The question here is at which strain along [0001] under uniaxial stress the volume per atom of ZnS (R3m) reaches 19.88 Å³, within 0.01 Å³. We answer it with Stillinger-Weber calculations in LAMMPS 22 Jul 2025. Only the following settings are available for runs: -1, 0, +1 and +2 %.

To begin, we calculate at +1 %. The result is 19.81 Å³. So far the value is too low, and stretching a crystal usually gives it more volume. That points to +2 % as the next setting, and it gives 19.88 Å³. That is close enough to 19.88 Å³, and the search ends after two runs.